For Al2O3 (R3m), which biaxial strain in the (0001) plane gives a maximum zone-centre phonon frequency without LO shift of 894 cm⁻¹, to within 4 cm⁻¹? Calculations with r2SCAN, run in the unnamed code, will tell us. Calculations are possible at -0.75, 0, +0.75 and +1.5 %, but not at any setting in between.

Starting at 0 %, we obtain 864 cm⁻¹.

That value is too low, but a single run does not show in which direction to move. A second run at +0.75 % gives 833 cm⁻¹.

A straight line through the last two runs reaches the target at about −0.73 %. The nearest available setting is −0.75 %, which gives 894 cm⁻¹.

This result is close enough to the target, so no further runs are needed.